# Identifying, among crystals of three elements, a crystal with a specified maximum zone-centre phonon frequency without LO shift

The search covers 11 crystals of three elements, of which one with a maximum zone-centre phonon frequency without LO shift of 696.9 cm⁻¹, to within 20.0 cm⁻¹, is required. Each candidate is calculated individually with PBEsol in VASP 6.6.1.

The candidates, together with their mean nearest-neighbour distances from earlier calculations, are listed below.

| candidate | structure | mean nearest-neighbour distance (Å) |
|---|---|---|
| Ti2PtW | P4/mmm | 2.702 |
| Zn3BeTe4 | P3m1 | 2.554 |
| Mg2AsI | R3m | 2.609 |
| BiSbO4 | Cmmm | 2.054 |
| Fe2PtPb | F-43m | 2.715 |
| ScGaO3 | P3m1 | 2.008 |
| TiSnO3 | R-3 | 1.960 |
| Zn2TeS | P6_3mc | 2.403 |
| MgZn4S5 | I-4 | 2.335 |
| Y2Al3N5 | I4/mmm | 1.991 |
| Ti2TaSi2 | P4/mbm | 2.492 |

Earlier results for crystals of three elements show that those with a larger mean nearest-neighbour distance mostly have a lower maximum zone-centre phonon frequency without LO shift, and this guides the choice of candidates.

Y2Al3N5 is calculated first and gives 854.2 cm⁻¹.

Since the value exceeds the target, the next candidate should have a larger mean nearest-neighbour distance. The choice falls on MgZn4S5 (2.335 Å), which gives 359.6 cm⁻¹.

A linear estimate from the last two results suggests a mean nearest-neighbour distance of roughly 2.100 Å. Among the candidates left, BiSbO4 (2.054 Å) is nearest, and its calculation yields 688.2 cm⁻¹.

This crystal thus satisfies the criterion, and the search ends here.